I wanted to find the pressure at which the density of Sn2TeSe (R-3m) reaches 6.347 g/cm³, within 0.030 g/cm³, using PBE calculations in GPAW. I can only run calculations at the following settings: 0, 1.5, 3 and 6 GPa.

Starting point: 0 GPa, result 6.132 g/cm³. So far the result is too low. It is known that pressure raises the density. On that basis I continued with 3 GPa, which gave 6.506 g/cm³. A straight line through the last two runs reaches the target at about 1.7 GPa. The nearest available setting is 1.5 GPa, which gave 6.328 g/cm³. The result lies within the tolerance of the target, so no further runs are needed.

All of the runs above are summarized in the following table, in chronological order.

```
pressure (GPa),density (g/cm³)
0,6.132
3,6.506
1.5,6.328
```